**The minimum direct gap across crystals of space group Pnma: finding a match to a target**

The task is to find, among 8 crystals of space group Pnma, a crystal whose minimum direct gap is 1.636 eV to within 0.200 eV. Candidates are computed one by one with HSE06 in VASP. Before these calculations, the structures were relaxed using r2SCAN, which is not the method used for the values here. We already have the mean atomic mass for all candidates. These values are listed here.

```
candidate,mean atomic mass (u)
BaZrTe3,122.27
CsPbI3,144.16
NaCdSb,85.72
GaSnBO4,37.61
TlAgSe,130.41
Li3PO4,14.47
MgH2,8.77
SnS,75.38
```

The choice is guided by what earlier results show for crystals of space group Pnma, namely that a higher mean atomic mass mostly comes with a smaller minimum direct gap.

The first candidate is MgH2, with a minimum direct gap of 4.455 eV. That is too high, so next we take a crystal with a higher mean atomic mass: SnS, whose mean atomic mass is 75.38 u. It gives 1.691 eV. So this crystal is the answer, matching 1.636 eV closely enough.